Which of the crystals that contain germanium has the maximum zone-centre phonon frequency without LO shift we are after?

In this exercise, we search 14 crystals that contain germanium for one with a maximum zone-centre phonon frequency without LO shift of 987.7 cm⁻¹, to within 30.0 cm⁻¹. Each candidate is calculated separately with LDA in VASP. For each candidate, the mean nearest-neighbour distance is known from earlier calculations, as shown in the table.

| candidate | mean nearest-neighbour distance (Å) |
|---|---|
| SiGe (P3m1) | 2.3721 |
| SiGe (P6_3mc) | 2.3890 |
| Mg4GeBr4 (P-43m) | 2.7058 |
| ZrGeO4 (I-4m2) | 1.9164 |
| GeSn (rock salt) | 2.8290 |
| ZrGe3O8 (P2/m) | 1.8998 |
| GeBiSbSe4 (I-4m2) | 2.7806 |
| CdGeN2 (R3m) | 1.9230 |
| TiGe (P6_3/mmc) | 2.4794 |
| ZnGeN2 (R-3m) | 2.0618 |
| SiGeS4 (P-4m2) | 2.1928 |
| GeC (R-3m) | 1.7665 |
| GeTe (R3m) | 2.8256 |
| Si4GeSn5 (Imm2) | 2.5231 |

For crystals that contain germanium, a larger mean nearest-neighbour distance mostly goes with a lower maximum zone-centre phonon frequency without LO shift, according to earlier results. This helps us decide which candidate to try.

For GeTe, our first candidate, the calculation gives 124.6 cm⁻¹. That is too low, so the next candidate should have a smaller mean nearest-neighbour distance: GeC, with 1.7665 Å. It gives 970.7 cm⁻¹. That is close enough to the target of 987.7 cm⁻¹, so the search ends with this crystal after two runs.